This section determines the biaxial strain in the (001) plane that brings the minimum direct gap of SrO (rock salt) to 3.42 eV within 0.01 eV. The calculations use PBE in GPAW. Our calculations admit no settings other than -3, -2, -1 and 0 %.

The search opens with a run at -3 %. It yields 3.31 eV. An extreme setting starts the search, and its result falls short of the target. This leaves candidates on one side only. Among them, -2 % comes next and gives 3.37 eV. Drawing a straight line through the last two results, we expect the target at about -1.2 %. The nearest setting we can use is -1 %, which yields 3.42 eV. This lies within the tolerance, and the search ends after three runs.